Target: an ionisation energy of 6.3 eV, within 0.1 eV, among 12 films that contain tellurium. Candidates are calculated sequentially with LDA in VASP. Structural relaxation was carried out separately, using r2SCAN, before the properties were calculated. The band gap of each candidate is known from earlier calculations and is listed below.

\begin{tabular}{lrrr}
\hline
candidate & crystal structure & film & band gap (eV) \\
\hline
MgZnTe2(11-20) & R3m & 8.8 Å & 2.0 \\
Sc2GeTe4(100) & I-4m2 & 5.8 Å & 0.7 \\
TlAgTe(010) & Pnma & 9.7 Å & 0.9 \\
Pb2TeS(11-20) & R-3m & 4.4 Å & 1.4 \\
Rb2TeCl6(111) & Fm-3m & 18.3 Å & 2.5 \\
RbInTe2(101) & I4/mcm & 11.3 Å & 1.3 \\
MgZn2Te3(100) & Imm2 & 4.4 Å & 2.5 \\
Hg2TeS(11-20) & R3m & 8.8 Å & 0.7 \\
MgHgTe2(11-20) & R3m & 6.9 Å & 1.2 \\
Ge2BiSbTe5(010) & Cm & 12.1 Å & 0.6 \\
SnPbTe2(110) & P4/mmm & 12.7 Å & 0.7 \\
Cd2TeSe(100) & Pmn2\_1 & 8.9 Å & 1.3 \\
\hline
\end{tabular}

Earlier results for films that contain tellurium show that those with a larger band gap mostly have a higher ionisation energy, and this guides the choice of the next candidate.

First, Cd2TeSe(100) is calculated, giving 5.7 eV. Too low. The next choice is MgZnTe2(11-20), whose band gap of 2.0 eV is larger, and it yields 5.7 eV. Since the value is too low, Rb2TeCl6(111) is tried next because of its larger band gap of 2.5 eV. Its result is 6.3 eV. That matches the target within the tolerance, and the search stops.